We seek the strain along [100] under uniaxial stress at which BaTiO3 (P4mm) has a minimum direct gap of 3.72 eV (tolerance 0.01 eV). The minimum direct gap is calculated with HSE06, using the unnamed plane-wave code. All structures were first relaxed using r2SCAN. Only -2, -1, 0, +1 and +2 % may be used as settings for the runs.

A first calculation at -2 % yields 3.85 eV.

The first run, at the outermost setting, gave a value that is too high. With that, the search can only move in one direction. Next comes -1 %, with a result of 3.81 eV.

A straight line through the last two runs reaches the target at about +1.2 %. The nearest available setting is +1 %, which gives 3.71 eV.

This falls within the tolerance, which ends the search.

The runs described above are collected in the following table, in the order they were performed.

| strain (%) | minimum direct gap (eV) |
|---|---|
| -2 | 3.85 |
| -1 | 3.81 |
| 1 | 3.71 |